Runs with PBE in VASP 6.6.1 were used to locate the strain along [010] under uniaxial stress at which the density of TaNbO5 (C2/m) equals 5.85 g/cm³ to within 0.01 g/cm³. We can run the calculations at -2, -1, 0, +1 and +2 % and at no other setting.

At +1 %, the first calculation gives 5.90 g/cm³. So far the value is too high. The next setting follows from the fact that stretching a crystal usually lowers its density, which points to +2 %. Its result is 5.85 g/cm³. With this result inside the tolerance, the search is complete after two runs.